We look for the shear strain between [001] and [010] that gives Pd5PtSn8 (P2/m) a mean nearest-neighbour distance of 2.7279 Å, to within 0.0010 Å, using SevenNet-l3i5 in SevenNet 0.13.0. The only settings we can calculate are 0, +1.2, +2.4 and +3.6 %.

Starting point 0 %. Result: 2.7379 Å. At the extreme setting tried first, the value is too high, so only one direction is open. The next run takes +2.4 % and returns 2.7300 Å. A straight line through the last two runs reaches the target at about +3.0 %. The nearest available setting is +3.6 %, and it gives 2.7246 Å. Neither +2.4 % nor +3.6 % gives a result within the tolerance of the target value, although 2.7279 Å lies between them and the two settings are neighbours. +2.4 % is closer, at 2.7300 Å. Drawing a straight line between the two results, the target falls at about +2.9 %.